We search 10 single layers for a crystal with an in-plane Young's modulus of 193 N/m, accepting deviations up to 3 N/m. Each candidate is calculated separately with PET-MAD-S 1.6+D3(BJ) in UPET 0.3.1. Earlier calculations provide the mean nearest-neighbour distance for every candidate, and these values are collected in the table below.

```
candidate,mean nearest-neighbour distance (Å)
ZnGa2S4,2.27
BiClO,2.56
BSb,2.14
ScAsTeSe2,2.74
ZnGa2O4,1.86
ScBiTeSe2,2.84
LaClO,2.63
GaClO,2.26
LuInAsCl,2.79
ScSbTeSe2,2.81
```

For single layers, earlier results indicate that a larger mean nearest-neighbour distance mostly comes with a lower in-plane Young's modulus, so the next candidate is picked accordingly.

As the first candidate we take GaClO. Its in-plane Young's modulus comes out at 117 N/m. Since the result lies below the target, we turn to a crystal with a smaller mean nearest-neighbour distance, namely ZnGa2O4 at 1.86 Å. It gives 193 N/m. The crystal therefore matches the target within the tolerance and is the one the search was looking for.